The aim here is to find, among 11 crystals of space group I4/mmm, one with a volume per atom of 18.59 Å³ to within 0.50 Å³. Each candidate gets its own PBE calculation in VASP, one after the other.

Here is the mean atomic mass of each candidate, which we already know:

| candidate | mean atomic mass (u) |
|---|---|
| Ti3B | 38.60 |
| La2Hf3O3 | 107.66 |
| ZnAu2 | 153.11 |
| SbAs3 | 86.63 |
| Co | 58.93 |
| CrN2 | 26.67 |
| Sn3H | 89.28 |
| Ca2Sn2N | 66.32 |
| Be3Sn | 36.44 |
| BaBe3 | 41.09 |
| ZnIn2Cl4 | 62.40 |

In earlier results for crystals of space group I4/mmm, those with a higher mean atomic mass have tended to show a larger volume per atom, and we use that to choose the next candidate.

First up is SbAs3, with a volume per atom of 21.93 Å³.

To bring the value down to the target, we chose a crystal with a lower mean atomic mass, namely Ca2Sn2N at 66.32 u. The result is 22.34 Å³.

With Ca2Sn2N, the value went the wrong way. So the mean atomic mass is only part of the picture, and we continue. To bring the value down to the target, we chose a crystal with a lower mean atomic mass, namely BaBe3 at 41.09 u. The result is 18.79 Å³.

This crystal meets the target of 18.59 Å³, which completes the search.